Choosing the strain along [1-100] under uniaxial stress to tune the uniaxial stress of S (P3_221)

At which strain along [1-100] under uniaxial stress does the uniaxial stress of S (P3_221) reach 0.14 GPa, within 0.03 GPa? Calculations with PBE+D3(BJ) in VASP 6.6.1 answer this. No setting other than -3, -1.5, +1.5 and +3 % can be run.

First result: -0.26 GPa, at -3 %.

So far the result is too low, and more stretching needs more tensile stress. The search therefore moves to +1.5 %, with 0.13 GPa.

That matches 0.14 GPa within tolerance, so the search stops here, after two runs.